Calculations with LDA in CP2K are used to establish the number of layers that gives MoS2 (R3m) a band gap of 0.9 eV, to within 0.1 eV. Runs are limited to the following settings: 1, 2, 3 and 5 layers.

The initial run is carried out at 1 layer and gives 1.9 eV. At the outermost setting used in the first run, the value came out too high, which leaves only the settings on one side. Of these, 3 layers is taken next and gives 0.9 eV. The result agrees with the target, 0.9 eV, to within the tolerance. The search is therefore stopped.